The aim is to find, among 14 crystals that contain cadmium, one with a density of 5.20 g/cm³, give or take 0.09 g/cm³. Candidates are calculated one by one with MS2 in GPAW.

Already known for all candidates is the mean atomic mass, listed below.

```
candidate           mean atomic mass (u)
CdPd (CsCl type)                  109.41
CdAsP (I2_12_12_1)                 72.77
CdTe (zinc blende)                120.00
CdAs2 (I4_122)                     87.42
Cd2TeSe (R3m)                     107.85
Cd3Te2Se (P3m1)                   111.90
CdGeAs2 (I-42d)                    83.72
AlGaCdTe4 (I-4)                   102.79
ZnCdSeS (R3m)                      72.21
CdSiAs2 (I-42d)                    72.58
Cd5HgS6 (Pm)                       79.58
LiCd2Ge (F-43m)                    76.10
CdTe (NiAs type)                  120.00
CdS (wurtzite)                     72.23
```

Previous results for crystals that contain cadmium point to a simple pattern. Where the mean atomic mass is higher, the density is mostly higher as well, and the search follows that.

For the first candidate, CdAs2, the calculated density is 5.86 g/cm³. Above target. Next is Cd5HgS6, chosen for its lower mean atomic mass (79.58 u), and it gives 5.19 g/cm³. The candidate Cd5HgS6 meets the target with 5.19 g/cm³, after two runs.